Among 8 crystals that contain selenium, we look for one whose minimum direct gap comes to 2.1 eV, allowing 0.1 eV either way. We calculate the minimum direct gap with r2SCAN in GPAW 26.7.0, one crystal at a time. Here are the candidates together with their formation energies, taken from earlier calculations.

```
candidate	structure	formation energy (eV/atom)
Ta3VSe10	Amm2	-0.47
GePb3Se4	P4/mmm	-0.50
Cd7HgSe8	P3m1	-0.70
TiSnSe4	I-4	-0.71
Mg4As2Se	P-6m2	-0.78
In2CdSe4	I-4	-0.74
Cs2GeSe3	C2/m	-1.07
Cu3AsSe3	R3c	-0.12
```

When we choose among the candidates, a pattern from earlier results helps. In crystals that contain selenium, those with a higher formation energy mostly have a smaller minimum direct gap.

Our first choice is Cu3AsSe3, and the calculation gives 0.9 eV.

Too low, so next comes TiSnSe4 with a lower formation energy of -0.71 eV/atom, giving 1.2 eV.

Too low. So the next pick has a lower formation energy. Mg4As2Se, with -0.78 eV/atom, gives 1.2 eV.

Since the value is too low, a crystal with a lower formation energy is chosen next. This is Cs2GeSe3, with -1.07 eV/atom, and it gives 2.1 eV.

This matches the target of 2.1 eV, so this crystal is the one we were looking for. The search took four runs.